Finding the strain along [1-100] under uniaxial stress that sets the phonon-limited hole mobility at 300 K across the stress of Al4C3 (R-3m)

We look for the strain along [1-100] under uniaxial stress at which Al4C3 (R-3m) has a phonon-limited hole mobility at 300 K across the stress of 22.2 cm²/(V s). A deviation of up to 0.7 cm²/(V s) is accepted. Each run is an r2SCAN calculation with VASP. Mobilities combine HSE06 bands (VASP) with GGA electron–phonon couplings (Quantum ESPRESSO). Runs are only possible at -4.5, -3, -1.5 and 0 %.

Starting point: 0 %. This gives 20.6 cm²/(V s). The opening run used one end of the settings. Its value is below what we want. Only the settings on one side can help now. With −3 %, the result is 27.5 cm²/(V s). The target lies between the results at −3 % and 0 %. So the next run is at −1.5 %, between them. It gives 22.3 cm²/(V s). That is close enough to 22.2 cm²/(V s). We stop after three runs.